Which of the crystals that contain iodine meets the Young's modulus requirement

Among 17 crystals that contain iodine, the task is to find one with a Young's modulus of 32 GPa, within 2 GPa. The Young's modulus is calculated with PET-MAD-S 1.6 in UPET 0.3.1, one candidate at a time.

Previous calculations provide the volume per atom for all candidates, summarised here.

```json
[
  {"candidate": "KTlI2 (P-3m1)", "volume per atom (Å³)": 44.3},
  {"candidate": "CuI (zinc blende)", "volume per atom (Å³)": 27.2},
  {"candidate": "Rb2SnPbI6 (P4/mmm)", "volume per atom (Å³)": 49.2},
  {"candidate": "Cu4I3Cl (Cm)", "volume per atom (Å³)": 25.2},
  {"candidate": "Li4IN (R-3m)", "volume per atom (Å³)": 15.6},
  {"candidate": "Ba2SbI (P4/mmm)", "volume per atom (Å³)": 44.1},
  {"candidate": "Li2CuTeS3I (Cm)", "volume per atom (Å³)": 23.7},
  {"candidate": "Cs3RbBa4I12 (Pm)", "volume per atom (Å³)": 49.6},
  {"candidate": "CsPbI3 (Cmcm)", "volume per atom (Å³)": 46.6},
  {"candidate": "Na6ICl5 (Cmmm)", "volume per atom (Å³)": 24.1},
  {"candidate": "CsGeI2Br (Pmmm)", "volume per atom (Å³)": 39.3},
  {"candidate": "CsPbIBr2 (Pmn2_1)", "volume per atom (Å³)": 41.2},
  {"candidate": "Tl2IBr (P4/mmm)", "volume per atom (Å³)": 35.4},
  {"candidate": "Mg2PI (P3m1)", "volume per atom (Å³)": 25.2},
  {"candidate": "Ca4AsPI2 (C2/m)", "volume per atom (Å³)": 30.4},
  {"candidate": "Li4PbSe2I2 (P4/mmm)", "volume per atom (Å³)": 27.8},
  {"candidate": "Cs3IBr2 (P-6m2)", "volume per atom (Å³)": 51.5}
]
```

Earlier results for crystals that contain iodine show that those with a larger volume per atom mostly have a lower Young's modulus. This guides the choice of candidates. The search begins with Li4IN. Its Young's modulus is 57 GPa. Since the value is too high, the next choice is Ca4AsPI2, with a larger volume per atom of 30.4 Å³. The result is 53 GPa. The result is above the target. We therefore move to a crystal with a larger volume per atom, namely CsPbI3 (46.6 Å³), which gives 18 GPa. A linear estimate from the last two results places the target near a volume per atom of 40.1 Å³. The closest remaining candidate is CsGeI2Br (39.3 Å³), which gives 25 GPa. A straight line through the last two results puts the target at a volume per atom of about 32.0 Å³. Of the candidates left, Tl2IBr comes nearest, at 35.4 Å³, and it gives 31 GPa. That value is close enough to 32 GPa, so this crystal is the one sought, found after five runs.